### A wanted density for MnFeNi6 (Cmmm), reached by changing the biaxial strain in the (001) plane

Goal: the biaxial strain in the (001) plane at which the density of MnFeNi6 (Cmmm) reaches 9.099 g/cm³, within 0.020 g/cm³. Calculations use PBEsol in the unnamed plane-wave code. Calculations can be done for -1.5, 0, +1.5 and +3 % and for no other settings.

The first run is at 0 %. It gives 8.961 g/cm³.

The value so far is too low. It is known that stretching a crystal usually lowers its density. So the next setting is -1.5 %. It gives 9.085 g/cm³.

This is close enough. The search is complete after two runs.